The biaxial strain in the (010) plane at which the density of PdPt3Si3Ge (Pm) attains 11.805 g/cm³, to within 0.020 g/cm³, is to be determined. For this purpose, calculations are carried out with PBEsol using SIESTA. The settings open to calculation are restricted to -3, -1.5, 0, +1.5 and +3 %.

A first calculation is made at 0 %, giving 11.547 g/cm³. The value obtained so far is too low. Since stretching a crystal usually lowers its density, the next run is made at −1.5 %, which gives 11.676 g/cm³. If the last two runs are joined by a straight line, the target is reached at about −3.0 %. The nearest setting that can be used is −3 %, where the value is 11.802 g/cm³. This value lies within the tolerance of the target, so the search is concluded after three runs.